## Determination of the pressure yielding a specified shortest interatomic distance for Al2Au (Fm-3m)

A shortest interatomic distance of 2.587 Å, within 0.007 Å, was sought for Al2Au (Fm-3m) by varying the pressure. All runs were performed with PBE in the unnamed plane-wave code. Calculations can be performed only at the following settings: -2, -1, 0, 0.9, 2.1, 4.5, 9, 15, 22.5 and 30 GPa.

The first run, at −2 GPa, gave 2.642 Å. The result up to this point was too high. This, together with the fact that pressure usually brings the atoms closer together, led to −1 GPa being calculated next, and 2.633 Å was obtained. A linear estimate from the last two runs places the target near 4.11 GPa. The run was made at 4.5 GPa, the closest setting available, and gave 2.590 Å. As this falls within the tolerance, no further settings were examined.